### Target minimum direct gap among crystals that contain zinc

The question here is which of the 10 crystals that contain zinc comes to a minimum direct gap of 1.325 eV, to within 0.050 eV. Calculations are done one candidate at a time, with WC in SIESTA.

The table below lists the volume per atom of each candidate, taken from earlier calculations.

| candidate | structure | volume per atom (Å³) |
|---|---|---|
| ZnWO4 | P2/c | 10.998 |
| ZnAlSbSe | R3m | 26.554 |
| CaZn3O4 | Amm2 | 13.440 |
| Zn2AsI | R3m | 26.960 |
| Zn2GaIn3O8 | R-3m | 12.335 |
| Zn5Se4S | I-4m2 | 22.341 |
| Zn8Se3S5 | P3m1 | 20.308 |
| K4ZnAs2 | C222_1 | 32.693 |
| ZnCdSiO4 | Imma | 11.013 |
| MgZn2O3 | I-4m2 | 11.913 |

Earlier results for crystals that contain zinc show that those with a larger volume per atom mostly have a smaller minimum direct gap, and this guided the choice of candidates.

A first calculation for ZnAlSbSe returns 0.204 eV.

With the result too low, the next choice is CaZn3O4, which has a smaller volume per atom (13.440 Å³). The calculation gives 1.321 eV.

This crystal meets the target within the tolerance, and the search finished after two runs.